**Search of point defects in crystals that contain indium by change in volume per atom**

The candidates are 13 point defects in crystals that contain indium. The goal is a change in volume per atom of 1.76 %, within 0.10 %. We calculate the change in volume per atom of one candidate after another, with GFN1-xTB in tblite. Each candidate has a known distance to the site's neighbours from earlier calculations. See the table.

| candidate | crystal structure | defect | mean distance to neighbours (Å) |
|---|---|---|---|
| In6As5P | P3m1 | C-doped, cell of 48 atoms | 2.2807 |
| In3AsP2 | Cm | 5.56% Ru | 2.3294 |
| In5As2P3 | Imm2 | Sn-doped, cell of 30 atoms | 2.5576 |
| AlGaInP3 | P3m1 | Hg-doped, cell of 24 atoms | 2.6063 |
| Ga3InP4 | R3m | Cd-doped, +3% biaxial strain in the (0001) plane, cell of 32 atoms | 2.6051 |
| Ga2In3As5 | I-4m2 | 20% Te | 2.8797 |
| Ga5InP6 | P3m1 | 20% Zn | 2.5388 |
| Al2InP3 | P3m1 | Sn-doped, −2.4% biaxial strain in the (0001) plane, cell of 24 atoms | 2.5545 |
| In6AsP5 | P3m1 | Se-doped, cell of 36 atoms | 2.6869 |
| AlGa2InP4 | P-42m | Ge-doped, cell of 32 atoms | 2.4130 |
| AlGa2In2P5 | R3m | Zn-doped, cell of 30 atoms | 2.5471 |
| Al4In4AsP7 | P2 | S-doped, cell of 32 atoms | 2.5048 |
| In4AsP3 | Amm2 | Sn-doped, cell of 32 atoms | 2.7729 |

Among point defects in crystals that contain indium, earlier results link distance to the site's neighbours and change in volume per atom. A larger distance to the site's neighbours mostly means a larger change in volume per atom. We pick candidates on that basis.

Ga2In3As5 with 20% Te is calculated first. Its change in volume per atom is 7.11 %. Above the target. The next candidate, S-doped Al4In4AsP7, has a smaller distance to the site's neighbours of 2.5048 Å. It gives 0.89 %. A straight line through the last two results puts the target at a distance to the site's neighbours of about 2.5572 Å. Of those left, Sn-doped In5As2P3 comes nearest, with 2.5576 Å. It gives -0.27 %. The rule of thumb did not hold for Sn-doped In5As2P3. Its result moved away from the target. The distance to the site's neighbours is not all that counts. The search goes on. Being below the target, this pointed towards a larger distance to the site's neighbours, so I took Se-doped In6AsP5 next, with a distance to the site's neighbours of 2.6869 Å, and got 1.10 %. From the last two results, a straight line points to a distance to the site's neighbours near 2.7492 Å. Sn-doped In4AsP3 is nearest among the rest, at 2.7729 Å. It gives 1.68 %. The result for Sn-doped In4AsP3 is 1.68 %. This meets the target of 1.76 %. The search took five runs.